## Finding a crystal with a given product of resistivity and mean free path among crystals that contain aluminium

This section searches 11 crystals that contain aluminium for one with a product of resistivity and mean free path of 8.2 ×10⁻¹⁶ Ω m², to within 0.4 ×10⁻¹⁶ Ω m². Candidates are calculated one at a time with PBEsol in GPAW. Earlier calculations give the Fermi velocity for each candidate, as shown in the following table.

| candidate | mean Fermi velocity (×10⁵ m/s) |
|---|---|
| Al2RhIr (Heusler) | 4.43 |
| Al2PtIr (Heusler) | 5.16 |
| TiAlWMo (P4mm) | 2.91 |
| LaZnAl (P-6m2) | 3.13 |
| Al2Pt (antifluorite) | 10.02 |
| TiAl2Ag (I-4m2) | 3.81 |
| ZrAlCuAg (P4mm) | 4.44 |
| TaAlCuAg (P4mm) | 6.44 |
| AlCu2Pt (P-3m1) | 6.08 |
| TaAl3 (I4/mmm) | 3.49 |
| ZrAl3 (Cu3Au type) | 7.17 |

Among crystals that contain aluminium, earlier results show that those with a higher Fermi velocity mostly have a smaller product of resistivity and mean free path. This trend guided the choice of candidates. The first calculation is made for Al2RhIr and gives 16.9 ×10⁻¹⁶ Ω m². With the result too high, AlCu2Pt is chosen next for its higher Fermi velocity of 6.08 ×10⁵ m/s. It gives 8.9 ×10⁻¹⁶ Ω m². The last two results define a straight line that reaches the target at a Fermi velocity of about 6.22 ×10⁵ m/s. Of the candidates not yet calculated, TaAlCuAg (6.44 ×10⁵ m/s) is closest, and its result is 14.7 ×10⁻¹⁶ Ω m². Against the rule of thumb, TaAlCuAg lies further from the target than the previous candidate. Evidently the Fermi velocity is not all that counts, and further candidates are considered. With the result too high, ZrAl3 is chosen next for its higher Fermi velocity of 7.17 ×10⁵ m/s. It gives 9.5 ×10⁻¹⁶ Ω m². This is too high, so a crystal with a higher Fermi velocity is tried next: Al2Pt, whose Fermi velocity is 10.02 ×10⁵ m/s. It gives 8.2 ×10⁻¹⁶ Ω m². Since this lies within the tolerance, the crystal in question is the one sought, and the search stops after five runs.